# Which of the crystals that contain nitrogen has the effective hole mass we want

We're looking among 10 crystals that contain nitrogen for one with an effective hole mass of 0.70 mₑ, to within 0.01 mₑ. We work through them one by one, using WC in FLEUR MaX-R8.1. The geometries come from an earlier relaxation with PBEsol. For each candidate, the minimum direct gap is already known from earlier calculations, as shown in the table.

```
candidate  structure  minimum direct gap (eV)
TaNbN2          Imm2                    0.647
AlB2PN2        I-4m2                    1.133
GaAlN2         P-4m2                    2.784
YSc2In2N5       R-3m                    1.778
Sc3InN4         Cmmm                    0.712
Sc6GaInN8       C2/m                    0.586
Sc2InN3        P-3m1                    2.083
Al2GaN3         Immm                    2.814
Sc4InN5         I4/m                    1.459
YScGaN3         Imm2                    1.570
```

For crystals that contain nitrogen, a larger minimum direct gap has mostly gone with a larger effective hole mass in earlier results, so that's a useful guide here.

Starting with YSc2In2N5, the result is 0.41 mₑ.

This is too low. A crystal with a larger minimum direct gap is next. This is Al2GaN3, with a minimum direct gap of 2.814 eV. It gives 0.70 mₑ.

That's within the tolerance of the target, so we have found our crystal.